A volume per atom of 24.992 Å³, within 0.700 Å³, was sought among 14 crystals that contain strontium by calculating one candidate at a time with PBEsol in VASP 6.6.1. Known values of mean atomic mass for the candidates are given in the table.

```
candidate,structure,mean atomic mass (u)
SrLa3As3S,P-6m2,95
SrNb2Pb3O9,P-3m1,69
SrLi2TaNbO7,I4mm,41
SrIn2,P6/mmm,106
Sr2GaSbO6,P4/mcc,46
Sr2IrO4,I4/mmm,62
SrScIr4,F-43m,150
Sr4ZrTi3O12,Pmmm,39
SrZnRuO4,I4mm,45
BaSrZrTiO6,I-4,46
BaSrZr2Se6,P-6m2,88
SrGe2,CdI2 type,78
SrPt2BiP,I4mm,144
SrYPd4C4,F222,65
```

Among crystals that contain strontium, a higher mean atomic mass has been found in earlier results to go mostly with a larger volume per atom, and the choice of candidates was guided accordingly.

The calculation for BaSrZr2Se6, taken first, gave 26.843 Å³.

This result is too high, so a candidate with a lower mean atomic mass was taken next: SrGe2, with a mean atomic mass of 78 u. It gave 24.722 Å³.

The search was accordingly concluded, this crystal being the one that was looked for.